Searching crystals that contain calcium for a set formation energy

Of 10 crystals that contain calcium, we looked for one with a formation energy of -0.679 eV/atom to within 0.100 eV/atom, calculating the formation energy with PBE in CP2K for one candidate at a time. Values of mean nearest-neighbour distance for all candidates were already available from earlier calculations:

```json
[
  {"candidate": "Ba2CaHf3O9", "structure": "Amm2", "mean nearest-neighbour distance (Å)": 2.21},
  {"candidate": "CaOsTeO2", "structure": "P4/mmm", "mean nearest-neighbour distance (Å)": 2.32},
  {"candidate": "Ca3GeN", "structure": "Pm-3m", "mean nearest-neighbour distance (Å)": 2.63},
  {"candidate": "Ca2CuSbO4", "structure": "P4/mmm", "mean nearest-neighbour distance (Å)": 2.22},
  {"candidate": "CaLa2NbO6", "structure": "P2_1/c", "mean nearest-neighbour distance (Å)": 2.16},
  {"candidate": "CaWO4", "structure": "I4_1/a", "mean nearest-neighbour distance (Å)": 1.91},
  {"candidate": "Ca2TiNbO6", "structure": "P4/mmm", "mean nearest-neighbour distance (Å)": 2.12},
  {"candidate": "BaCaZr2O6", "structure": "Imm2", "mean nearest-neighbour distance (Å)": 2.20},
  {"candidate": "CaAl2", "structure": "cubic Laves", "mean nearest-neighbour distance (Å)": 3.00},
  {"candidate": "Ca6AsPN2", "structure": "Pmn2_1", "mean nearest-neighbour distance (Å)": 2.53}
]
```

In earlier results for crystals that contain calcium, the formation energy was mostly higher when the mean nearest-neighbour distance was larger. The candidates were chosen with this in mind.

First, CaOsTeO2 was calculated and gave -0.799 eV/atom. The result was below the target, so Ca6AsPN2 came next, at a larger mean nearest-neighbour distance of 2.53 Å. It gave -1.068 eV/atom. Ca6AsPN2 did not follow the rule of thumb, and its result moved away from the target. The mean nearest-neighbour distance was clearly not all that mattered, and we kept going. To bring the value up, we picked Ca3GeN, with a larger mean nearest-neighbour distance of 2.63 Å, and obtained -0.722 eV/atom. With this result the crystal was identified, and the search was complete.